This search concerned the pressure needed for Sc2AlGa3N6 (Cm) to reach a lattice parameter c of 6.3188 Å, within 0.0100 Å. The lattice parameter c was calculated with PBE, using VASP 6.6.1. Runs could be performed only at 0, 1.5, 3 and 6 GPa.

A first run was made at 0 GPa and gave 6.3505 Å.

The value so far was too high. Since pressure usually shortens the lattice parameters, the next run used 1.5 GPa, which gave 6.2934 Å. For 0 GPa and 1.5 GPa, two neighbouring settings, the results enclosed the target of 6.3188 Å without either coming within the tolerance. I therefore recorded 1.5 GPa as the closest, with 6.2934 Å. Along a straight line between the two results, the target was reached at about 0.8 GPa.